### Finding the right pressure for a chosen minimum direct gap in NaH2ClO (Cmcm)

Calculations with r2SCAN, run in VASP, are used here to find the pressure that brings the minimum direct gap of NaH2ClO (Cmcm) to 6.393 eV within 0.020 eV. The atoms sit where a prior relaxation with PBEsol placed them. The calculations can only be run at a fixed set of settings: 0, 1.5, 3 and 4.5 GPa.

The first run, at 3 GPa, gives 6.269 eV. With the value too low and no direction yet known, the next calculation goes to 1.5 GPa. It returns 6.115 eV.

A linear estimate puts the target at about 4.2 GPa. With 4.5 GPa as the closest available setting, the calculation returns 6.394 eV. This lands close enough to the target of 6.393 eV, and the search stops there.